Finding the biaxial strain in the (0001) plane that gives Sb2S3 (R-3m) a chosen band gap

For Sb2S3 (R-3m), we look for the biaxial strain in the (0001) plane that gives a band gap of 0.18 eV, to within 0.01 eV. Each run is a PBE+D3(BJ) calculation in VASP. We can carry out runs at -0.75, 0, +0.75 and +1.5 % and at no other settings.

Our first calculation is made at 0 %. It gives 0.21 eV.

This is too high, and a single run does not tell us which way to go. A second run at +0.75 % gives 0.18 eV.

This meets the tolerance, and no further runs are needed.